Matching a target volume per atom in Pd2Pt2Si3Ge (Pm) by varying the biaxial strain in the (001) plane

We want to find the biaxial strain in the (001) plane at which Pd2Pt2Si3Ge (Pm) has a volume per atom of 14.852 Å³, allowing a tolerance of 0.020 Å³. The calculations use PBEsol in the unnamed plane-wave code. Only the settings -2.4, -1.6, -0.8 and 0 % were available for the runs.

We begin at 0 %, which yields 15.051 Å³.

Because stretching a crystal usually gives it more volume, a result that is too high tells us which side of the range to try next. We therefore choose -1.6 % and obtain 14.845 Å³.

The result is close enough to the target of 14.852 Å³, and the search stops after two runs.

Between the runs, the interpolated setting for exactly 14.852 Å³ is about -1.546 %.